**Finding the share of Si replaced by Sn that gives Si3Ge3N8 (P-6) a chosen mean nearest-neighbour distance**

My aim was to find the share of Si replaced by Sn for which the mean nearest-neighbour distance of Si3Ge3N8 (P-6) comes to 1.809 Å with an accuracy of 0.007 Å. I did this with PBE in the unnamed plane-wave code. My calculations are limited to the settings 0, 33.3, 66.7 and 100 %.

At 66.7 %, where I began, the value came out as 1.851 Å. With the value too high and only one point so far, I needed a second run to see the trend. At 33.3 % I got 1.811 Å. That is close enough to the target of 1.809 Å, and the search ended after two runs.